A target longitudinal speed of sound among crystals that contain gallium

Among 16 crystals that contain gallium, we look for one with a longitudinal speed of sound of 5.0 km/s, to within 0.1 km/s. Candidates are calculated one after another with MACE-MPA-0 in MACE. Earlier calculations give the volume per atom for each candidate, as listed below.

| candidate | structure | volume per atom (Å³) |
|---|---|---|
| Ga2GeS | I-42d | 22.785 |
| Al3Ga2InAs6 | P31m | 24.504 |
| Ga3InAs4 | P-43m | 25.275 |
| Al2GaSbP2 | P3m1 | 23.408 |
| ScAlGaN3 | P3m1 | 9.939 |
| ZrGaCo2 | Heusler | 13.861 |
| Ga3In2As5 | Imm2 | 26.106 |
| AlGa3In4N8 | P-4 | 13.539 |
| Al3Ga2As3P2 | Cm | 22.332 |
| ScTaGa2Ag2 | Pmc2_1 | 17.771 |
| Li2LaGa | Heusler | 20.278 |
| NaGa2AgSe4 | I-4 | 26.688 |
| AlGa5N6 | Cm | 11.522 |
| Sc2AlGa | Cmmm | 19.153 |
| AlGa2SbAs2 | P3m1 | 25.761 |
| Al2GaIn3As4P2 | C2 | 25.441 |

Among crystals that contain gallium, a larger volume per atom has mostly gone with a lower longitudinal speed of sound in earlier results. The search uses this as a guide.

1. The first candidate is ScAlGaN3. Its longitudinal speed of sound comes out at 8.6 km/s.
2. The value is above the target. The next candidate, Al2GaIn3As4P2, has a larger volume per atom of 25.441 Å³ and yields 4.8 km/s.
3. A straight line through the last two results puts the target at a volume per atom of about 24.625 Å³. Of the remaining candidates, Al3Ga2InAs6 comes nearest (24.504 Å³). It gives 4.9 km/s.

This crystal meets the target 5.0 km/s within the tolerance, so it is the one sought. The search ends after three runs.